Task: find the biaxial strain in the (11-20) plane at which the net spin moment per atom of CoRh (R-3m) reaches 1.246 μB, within 0.004 μB. Calculations use PBE in GPAW 26.7.0. Results can be obtained only for 0, +1.2, +2.4 and +3.6 %.

First run, at 0 %: 1.164 μB. Run one was made at an extreme setting and came out too low. That leaves settings on one side only. +2.4 % is next, with a result of 1.223 μB. By a straight line through the last two results, the target lies at about +3.3 %. Closest setting: +3.6 %. It gives 1.247 μB. This is within the tolerance. The search ends after three runs.